**Screening crystals that contain sulfur for a given band gap**

The goal is a crystal with a band gap of 2.08 eV. A deviation of up to 0.08 eV is accepted. There are 9 crystals that contain sulfur to choose from. We calculate them one by one with GLLB-SC in GPAW. All structures were first relaxed with PBEsol. The calculations here used those structures.

The table below gives the known mean atomic mass of each candidate.

```json
[
  {"candidate": "Pb2SeS", "structure": "P4/nmm", "mean atomic mass (u)": 131.4},
  {"candidate": "TiSn3Se2S6", "structure": "Cm", "mean atomic mass (u)": 62.9},
  {"candidate": "Cd5TeSe2S2", "structure": "Imm2", "mean atomic mass (u)": 91.2},
  {"candidate": "Mg3Hg3Se2S4", "structure": "Cm", "mean atomic mass (u)": 80.1},
  {"candidate": "MgHg2PbS4", "structure": "P3m1", "mean atomic mass (u)": 95.1},
  {"candidate": "K2S3", "structure": "Cmc2_1", "mean atomic mass (u)": 34.9},
  {"candidate": "RbBiS2", "structure": "R-3m", "mean atomic mass (u)": 89.6},
  {"candidate": "Cd4SiS6", "structure": "Cc", "mean atomic mass (u)": 60.9},
  {"candidate": "CdHgSnS4", "structure": "I-4", "mean atomic mass (u)": 80.0}
]
```

Among crystals that contain sulfur, earlier results link a higher mean atomic mass to a smaller band gap in most cases. This guides the search.

We start with Mg3Hg3Se2S4. The calculated band gap is 0.97 eV. This lies below the target. We therefore try K2S3, whose mean atomic mass is lower, at 34.9 u. Its result is 2.70 eV. The last two results suggest, on a straight line, a mean atomic mass of about 51.1 u. So Cd4SiS6 comes next, with 60.9 u. It gives 3.01 eV. This result goes the wrong way. By the rule of thumb, Cd4SiS6 should have come closer. Clearly the mean atomic mass is not the only factor. The search continues. Since the result is too high, CdHgSnS4 comes next. Its mean atomic mass of 80.0 u is higher. The calculation gives 2.09 eV. This meets the target of 2.08 eV, so the search ends here.